The task: find the share of Se replaced by S at which BeSe (zinc blende) has a volume per atom of 17.48 Å³, give or take 0.10 Å³. Calculations with PBE, run in GPAW, will answer it. You cannot pick any value you like here. Runs are possible at 0, 25, 50, 75 and 100 %, and at no other settings.

At 25 %, the first run comes out at 16.68 Å³.

Too low so far. One run is not enough to tell the direction, so the next calculation is at 50 %, giving 15.95 Å³.

This step went in the wrong direction. Turning around, we run at 0 % and get 17.42 Å³.

That is within the tolerance of the target, so the search is finished.